Which of 13 crystals of space group Pm-3m has a longitudinal speed of sound of 5.819 km/s, within 0.200 km/s? The longitudinal speed of sound is calculated with PBEsol in Quantum ESPRESSO 7.5 for one candidate at a time.

For all candidates, the mean atomic mass is known beforehand. It is listed below.

| candidate | mean atomic mass (u) |
|---|---|
| Ba3CdF8 | 56.37 |
| Sr3CaTe4 | 101.67 |
| Ca3SbN | 51.20 |
| Ca3AsCl3 | 43.07 |
| Cr3GaO | 48.34 |
| NbSi3N4 | 29.15 |
| Sr3MgO4 | 43.90 |
| Cs4IBr3 | 112.28 |
| Sc3InB | 52.10 |
| Li4I3Cl | 55.49 |
| La3TlC | 126.62 |
| CsNa3Cl4 | 42.96 |
| Na4I3Br | 69.07 |

Among crystals of space group Pm-3m, a higher mean atomic mass has mostly gone together with a lower longitudinal speed of sound in earlier results, and the choice of candidates follows this trend.

First, La3TlC is calculated. Its longitudinal speed of sound comes out as 3.787 km/s.

Too low a result calls for a lower mean atomic mass. The choice falls on Cs4IBr3, whose mean atomic mass is 112.28 u, and it gives 2.201 km/s.

With Cs4IBr3, the value moved away from the target instead of toward it. Evidently the mean atomic mass is not the only factor, and the search goes on. To raise the value, a crystal with a lower mean atomic mass is needed. Ca3SbN, with 51.20 u, gives 5.902 km/s.

The value matches 5.819 km/s within the tolerance, so this is the crystal sought.